## Finding the share of S replaced by Te that gives CaS (rock salt) a wanted density

We want to find the share of S replaced by Te at which the density of CaS (rock salt) reaches 3.263 g/cm³, within 0.090 g/cm³. To answer this, we run calculations with PET-OMAD-S in UPET 0.3.1. Our runs are limited to the settings 0, 25, 50, 75 and 100 %.

The first run, at 100 %, gives 4.472 g/cm³. I start at one end of the range, and the result is too high. This leaves settings on one side only. With 75 %, the value becomes 4.109 g/cm³. From a linear estimate based on the last two runs, we expect the target near 17 %. We run at 25 %, the closest available setting, and obtain 3.221 g/cm³. This lies within the tolerance of the target, so the search ends after three runs.